At which share of P replaced by As does the lattice parameter b of Mg2PN3 (Cmc2_1) reach 5.6560 Å, within 0.0006 Å? Calculations with HSE06 in the unnamed code answer this. The calculations are limited to 0, 8.33, 12.5 and 25 %.

Starting at 0 %, we obtain 5.6453 Å. Since the first run was already at an end of the range and came out too low, all remaining settings lie on one side. 12.5 % is next and gives 5.6556 Å. The target, 5.6560 Å, is met within tolerance, and the search ends.